At what strain along [010] under uniaxial stress does Al3InN4 (Cm) reach a density of 4.451 g/cm³, to within 0.006 g/cm³? Calculations with r2SCAN in VASP 6.6.1 can settle this. You can't pick an arbitrary value here. Runs are possible only at -3, -1.5, 0, +1.5 and +3 %.

Starting at 0 %, the run gives 4.501 g/cm³. At this point the result is too high. The physics helps here: stretching a crystal usually lowers its density. So +3 % is the sensible next step, and it returns 4.439 g/cm³. Since 0 % and +3 % bracket the target, I tried +1.5 %, which lies between them. That gives 4.469 g/cm³. So the search finishes without a setting that works. The target 4.451 g/cm³ lies between the values for the adjacent settings +1.5 % and +3 %, and neither is within tolerance. +3 % is the nearer of the two at 4.439 g/cm³. Drawing a straight line between them gives an estimate of about +2.4 %.